Which of the crystals of space group P4/nmm has the wanted effective electron mass: work so far

Using optB88-vdW in SIESTA 5.4.2, we calculate the effective electron mass of 11 crystals of space group P4/nmm one at a time until we find one at 0.327 mₑ, within 0.030 mₑ.

Previous calculations supply the band gap of each candidate. They are summarised in the following table.

```
candidate	band gap (eV)
CaZnBiF	0.3
PbO	1.4
BiIO	1.3
CdPbPF	0.7
BaO	3.4
SrO	3.2
YIO	3.3
CaClF	5.9
CaMgBiF	0.8
SrSnBr4	2.2
LaIO	3.2
```

We let earlier results guide the search. For crystals of space group P4/nmm, those with a larger band gap have mostly shown a larger effective electron mass.

1. For the first candidate, BaO, the result is 0.541 mₑ.
2. Too high. We therefore moved to a smaller band gap and took SrSnBr4, with 2.2 eV. It yields 0.524 mₑ.
3. That is too high, so the next candidate should have a smaller band gap. We chose PbO, whose band gap is 1.4 eV, and it gives 0.333 mₑ.

The result lies close enough to 0.327 mₑ, which makes this crystal the one we wanted. The search ended after three runs.